Crystals with the zinc-blende structure screened by elastic constant C11

The aim is to find, among 11 crystals with the zinc-blende structure, one with an elastic constant C11 of 73.14 GPa, within 4.00 GPa. Candidates are calculated one after another with PET-OMat-S+D3(BJ) in UPET.

The mean nearest-neighbour distance of each candidate is known from earlier calculations:

<table>
<tr><th>candidate</th><th>mean nearest-neighbour distance (Å)</th></tr>
<tr><td>CdS</td><td>2.54</td></tr>
<tr><td>InP</td><td>2.55</td></tr>
<tr><td>ZnSe</td><td>2.45</td></tr>
<tr><td>CdSe</td><td>2.65</td></tr>
<tr><td>MgO</td><td>1.98</td></tr>
<tr><td>MgS</td><td>2.44</td></tr>
<tr><td>CdO</td><td>2.21</td></tr>
<tr><td>HgS</td><td>2.56</td></tr>
<tr><td>ZnO</td><td>1.99</td></tr>
<tr><td>GaP</td><td>2.36</td></tr>
<tr><td>InN</td><td>2.17</td></tr>
</table>

For crystals with the zinc-blende structure, earlier results show that the elastic constant C11 is mostly lower where the mean nearest-neighbour distance is larger. This helps in choosing which candidate to try.

The first calculation, for InN, gives 167.32 GPa.

The value lies above the target, so the next candidate needs a larger mean nearest-neighbour distance. CdSe, with 2.65 Å, gives 60.53 GPa.

Joining the last two results by a straight line suggests a mean nearest-neighbour distance of about 2.59 Å. HgS, at 2.56 Å, is the nearest remaining candidate and gives 68.06 GPa.

A straight line through the last two results reaches the target at a mean nearest-neighbour distance near 2.50 Å. Next is CdS, closest at 2.54 Å, which gives 70.25 GPa.

That matches the target of 73.14 GPa, so this is the crystal sought. The search stops here.